Which of 10 crystals that contain selenium has a minimum direct gap of 0.90 eV, within 0.06 eV? This was determined by calculating the minimum direct gap of one candidate at a time in GPAW with HSE06@PBE. Geometries were taken from a previous relaxation with PBE+D3(BJ). The following table lists the mean atomic mass of the candidates, which is known beforehand.

| candidate | structure | mean atomic mass (u) |
|---|---|---|
| SnSeS | Pm | 77 |
| PtSn2SeS5 | P3m1 | 75 |
| W2SeS3 | Pmm2 | 90 |
| In4TeSeS2 | Cm | 91 |
| MgPbSeS | P3m1 | 86 |
| ZrPtSe4 | P2/c | 100 |
| CdSe | P3_221 | 96 |
| NbSeSBr2 | P-1 | 73 |
| Bi5SbTe5Se4 | Cm | 141 |
| Ga6TeSe3S2 | Cm | 71 |

The choice was guided by a trend seen in earlier results for crystals that contain selenium: a higher mean atomic mass mostly comes with a smaller minimum direct gap.

The search begins with PtSn2SeS5. Its minimum direct gap comes out as 2.01 eV. As the result is above the target, ZrPtSe4 was chosen next for its higher mean atomic mass (100 u). This gives 0.86 eV. With the target of 0.90 eV matched within tolerance, the search ends at this crystal after two runs.